Search among crystals that contain arsenic for a target effective hole mass

The task is to find which of 10 crystals that contain arsenic has an effective hole mass of 0.190 mₑ, within 0.006 mₑ. The effective hole mass is calculated for one candidate at a time, with LDA in CP2K. Earlier calculations give the band gap for every candidate. They are listed below.

| candidate | structure | band gap (eV) |
|---|---|---|
| ZnAl2SiAs4 | I-42m | 1.297 |
| Ca3AsI3 | Pm-3m | 1.117 |
| Ga8As5P3 | Amm2 | 0.865 |
| Al3InAs4 | R3m | 1.004 |
| Ga3As2P | Imm2 | 0.821 |
| Al5GaAs3P3 | P3m1 | 1.270 |
| Al2Ga3As5 | R3m | 0.844 |
| Mg2Ge2As3P | C2 | 1.028 |
| AlGa3In2AsP5 | P1 | 1.245 |
| Al4As3P | Pc | 1.427 |

Among crystals that contain arsenic, a larger band gap mostly goes with a larger effective hole mass. The search uses this to pick candidates. The first run is for ZnAl2SiAs4. It gives 0.217 mₑ. Too high a value calls for a smaller band gap. The next candidate is AlGa3In2AsP5, at 1.245 eV. The result is 0.186 mₑ. This value is close enough to the target. No further crystal is checked.